Gallium-doped crystals that contain carbon screened for a target change in volume per atom

There are 15 gallium-doped crystals that contain carbon to choose from. The aim is a change in volume per atom of 1.35 %, within 0.10 %. Candidates are calculated one after the other with r2SCAN in the unnamed code.

Each candidate's distance to the site's neighbours is available from earlier calculations. These values appear in the table that follows.

\begin{tabular}{lrrr}
\hline
candidate & crystal structure & defect & mean distance to neighbours (Å) \\
\hline
Si9GeC4 & Cm & Ga-doped, cell of 28 atoms & 1.98 \\
TaC & rock salt & Ga-doped, cell of 54 atoms & 2.21 \\
SiC & zinc blende & Ga-doped, cell of 54 atoms & 1.99 \\
ZnCN2 & I-42d & Ga-doped, cell of 48 atoms & 2.08 \\
Ge3SnC4 & Pm & Ga-doped, cell of 32 atoms & 2.04 \\
Si2Ge2SnC & Cm & Ga-doped, cell of 36 atoms & 2.35 \\
WSiC2 & R3m & Ga-doped, cell of 28 atoms & 2.06 \\
CaZnC2O6 & R-3 & Ga-doped, cell of 40 atoms & 1.81 \\
B4C & R-3m & Ga-doped, cell of 60 atoms & 1.82 \\
C & P6\_3/mmc & Ga-doped, cell of 72 atoms & 1.80 \\
HfSiC2 & P3m1 & Ga-doped, cell of 72 atoms & 2.12 \\
TaSiC2 & P3m1 & Ga-doped, cell of 48 atoms & 2.05 \\
ZrSiC2 & R3m & Ga-doped, cell of 28 atoms & 2.15 \\
In2CS & R3m & Ga-doped, cell of 52 atoms & 1.94 \\
Si3Ge3Sn2C2 & Cm & Ga-doped, cell of 30 atoms & 2.08 \\
\hline
\end{tabular}

The choice is guided by a trend. For gallium-doped crystals that contain carbon, those with a larger distance to the site's neighbours mostly show a smaller change in volume per atom.

We begin with Ga-doped TaSiC2. The result is 0.72 %. The value is too low. A smaller distance to the site's neighbours is called for, so Ga-doped Si9GeC4 comes next (1.98 Å). The result is -0.04 %. This result for Ga-doped Si9GeC4 runs against the rule of thumb. Other factors besides the distance to the site's neighbours play a part. The search proceeds. To raise the result, the next candidate needed a smaller distance to the site's neighbours. Ga-doped B4C, with 1.82 Å, gave 1.37 %. The result matches the target of 1.35 %. This crystal is the one sought.